Runs with PBEsol in VASP determine at which share of Pd replaced by Au the lattice parameter a of Pd (fcc) equals 4.0227 Å, within 0.0100 Å. Our setup supports runs at 0, 25, 50, 75 and 100 % only.

At 50 %, the first calculation yields 3.9752 Å. The value lies below the target. A single run gives no direction, so we try 0 % next and obtain 3.8729 Å. The last two runs, joined by a straight line, point to roughly 73 %. At 75 %, the nearest available setting, the result is 4.0263 Å. The result matches the target of 4.0227 Å within the tolerance, and the search stops after three runs.